This search goes through 10 crystals that contain cobalt, calculating the longitudinal speed of sound of each in turn with EAM in LAMMPS 22 Jul 2025, until one reaches 5.8 km/s within 0.1 km/s.

Earlier calculations give the volume per atom of each candidate:

| candidate | volume per atom (Å³) |
|---|---|
| CoCu2Pt (R3m) | 12.33 |
| FeCo2Pd2 (C2/m) | 12.84 |
| Co2Ni2Ag (R-3m) | 12.40 |
| FeCoPt2 (Pmm2) | 12.88 |
| CoNiPt (P4/nmm) | 12.02 |
| FeCo (Cmmm) | 11.35 |
| Fe3Co5 (Pmm2) | 11.27 |
| Co9Ni2Pt (P4/mmm) | 11.33 |
| Fe2Co5NiPt8 (I-42m) | 12.83 |
| Co5Pd (R32) | 11.84 |

Guiding the choice is a trend from earlier results for crystals that contain cobalt: those with a larger volume per atom mostly have a lower longitudinal speed of sound. The first candidate is FeCo2Pd2, and its longitudinal speed of sound comes out as 5.0 km/s. Too low. Turning to a smaller volume per atom, the next candidate is CoNiPt (12.02 Å³), which gives 4.3 km/s. This time the rule fails: CoNiPt moves away from the target, so more than volume per atom is at play. The search proceeds. Since the result falls short of the target, Co9Ni2Pt follows, with a smaller volume per atom of 11.33 Å³, and yields 5.0 km/s. That is too low, so a crystal with a smaller volume per atom is next: Fe3Co5, whose volume per atom is 11.27 Å³. It gives 5.7 km/s. This is the crystal that was looked for. It meets 5.8 km/s, and the search needed four runs.